Which of 12 crystals that contain gallium has an effective hole mass of 0.37 mₑ, within 0.01 mₑ? We calculate the effective hole mass one candidate at a time with r2SCAN+D3(BJ) in GPAW 26.7.0.

The band gap of each candidate is known from earlier calculations, as listed below.

```
candidate            band gap (eV)
Ga8Se5S3 (P3m1)               1.59
Al2GaP3 (I-4m2)               1.92
GaIn3Se2S2 (Pm)               1.05
Ga5InSe6 (Cm)                 1.29
Ga2TeS (R3m)                  0.97
Ga2CS (R3m)                   1.18
GaTe (C2/m)                   1.32
Ga6In2Te3Se5 (P3m1)           0.88
Ga4SeS3 (Cm)                  1.84
Ga4TeSe3 (Cm)                 1.16
GaSe (C2/m)                   1.07
Ga4TeSe3 (P3m1)               1.04
```

For crystals that contain gallium, earlier results link a larger band gap mostly to a larger effective hole mass. This guides the selection. The first candidate, Ga4TeSe3 (Cm), gives 0.30 mₑ. The result falls short of the target. Next is Ga8Se5S3, with a larger band gap of 1.59 eV, which yields 0.38 mₑ. This crystal meets the target of 0.37 mₑ, ending the search after two runs.